To find the biaxial strain in the (0001) plane at which the density of GaSe (P6_3/mmc) comes to 5.173 g/cm³ (within 0.009 g/cm³), I ran PET-MAD-S 1.6+D3(BJ) calculations in UPET 0.3.1. Keep in mind that calculations could only be done for -2.25, -1.5, -0.75 and 0 %.

First try: -0.75 %, which gives 5.116 g/cm³.

So far the result is too low, and stretching a crystal usually lowers its density. That points to -2.25 %, and running it gave 5.242 g/cm³.

Based on a straight line through the previous two runs, about -1.43 % should do it. Running at -1.5 %, the nearest option, gives 5.178 g/cm³.

With that, the target is met within tolerance and no further runs are needed.